Which of 12 crystals of space group R-3m has a density of 4.1 g/cm³, within 0.4 g/cm³, is settled here by calculating the candidates one after another with PBEsol in the unnamed plane-wave code. Each candidate's mean atomic mass is known in advance, as the following table shows.

| candidate | mean atomic mass (u) |
|---|---|
| CdCl2 | 61.1 |
| Ru | 101.1 |
| LiAuBr2 | 90.9 |
| K4InP2 | 47.6 |
| Sc | 45.0 |
| Li4SO | 12.6 |
| CoPd | 82.7 |
| I | 126.9 |
| Ta2N | 125.3 |
| Bi2Te3 | 160.2 |
| Hf3N4 | 84.5 |
| NiI2 | 104.2 |

Within crystals of space group R-3m, earlier results show that the density is mostly higher where the mean atomic mass is higher. This tendency guides the selection.

First, Ru is calculated, giving a density of 12.5 g/cm³. The result is too high, so the next candidate should have a lower mean atomic mass: Li4SO, at 12.6 u, which gives 1.8 g/cm³. The last two results, joined by a straight line, point to a mean atomic mass of about 31.6 u. With 45.0 u, Sc comes closest of the remaining candidates. Its result is 3.2 g/cm³. Linear estimation from the last two results gives a mean atomic mass of about 65.8 u. Of the remaining crystals, CdCl2, at 61.1 u, lies nearest, and it yields 3.9 g/cm³. CdCl2 meets the target with 3.9 g/cm³, after four runs.